Finding the biaxial strain in the (001) plane that gives ZrHfCr2N4 (Cmmm) a chosen volume per atom

Our task is to find the biaxial strain in the (001) plane for which the volume per atom of ZrHfCr2N4 (Cmmm) comes to 10.46 Å³, allowing a deviation of 0.02 Å³. The calculations are done with SevenNet-l3i5 in SevenNet 0.13.0. Runs were not possible at arbitrary settings. We could use -4.5, -3, -1.5 and 0 % and no others.

The first run, at −4.5 %, gives 10.30 Å³. The result so far is too low. Since stretching a crystal usually gives it more volume, the next setting should lie on the side that corrects this, so we ran −1.5 %, which gave 10.60 Å³.

Assuming the result changes linearly through the last two runs, the target lies at about −2.9 %. Using the nearest possible setting, −3 %, we obtain 10.45 Å³. The value is within the tolerance, which completes the search after three runs.